The target for La4ZnAs4O (P-43m) is a strain normal to the plane of 3.79 %, within 0.30 %. The setting to find is the biaxial strain in the (001) plane, and SevenNet-l3i5+D3(BJ) calculations in SevenNet are used for it. Calculations can be done at -3, -1.5, +1.5 and +3 % and at no other setting.

We start at -1.5 % and get 1.69 %.

So far the result is too low. We know that a crystal that is stretched in a plane usually gets thinner across it. That points to -3 %, which gives 3.62 %.

With 3.62 % at -3 %, the target is met after two runs.